Search for the share of Ba replaced by Sr that gives Ba3Sc2S6 (I4/mmm) a target lattice parameter a

The question is at which share of Ba replaced by Sr the lattice parameter a of Ba3Sc2S6 (I4/mmm) reaches 4.90 Å, within 0.01 Å. Calculations with PET-MAD-S 1.6 in UPET 0.3.1 answer it. Only the settings 0, 33.3, 66.7 and 100 % are available for runs.

At 33.3 %, the first run gives 4.93 Å. The value is too high. A single run cannot show the direction. So a second run is made at 66.7 %, giving 4.90 Å. The condition is fulfilled. No further runs are needed.